# Searching among crystals of three elements for a given effective hole mass

Among 11 crystals of three elements, one is sought whose effective hole mass equals 2.561 mₑ to within 0.090 mₑ. Candidates are calculated one by one with LDA in Quantum ESPRESSO. The geometries come from an earlier relaxation with PBEsol.

Values of the band gap from earlier calculations are given below for all candidates.

```
candidate  structure  band gap (eV)
LiAlO2      P4_12_12            4.6
Sc2AlN3           R3            1.3
AlGa2N3         Imm2            2.5
Rb3Ca2Cl7     I4/mmm            4.6
Al2AsP           R3m            1.3
SnCO4             C2            1.3
Ca2SiO4       I4/mmm            4.2
Li9PN2          R-3m            1.0
LiScS2         P-6m2            0.9
LiInC       P6_3/mmc            0.4
NbVO5             Cm            1.6
```

Among crystals of three elements, a larger band gap has mostly gone with a larger effective hole mass in earlier results. The choice of candidates follows this.

1. Ca2SiO4 is calculated first and gives an effective hole mass of 1.118 mₑ.
2. Since the value is too low, the search moves to a larger band gap. LiAlO2, with 4.6 eV, gives 2.475 mₑ.

This crystal fulfils the condition. The search ends after two runs.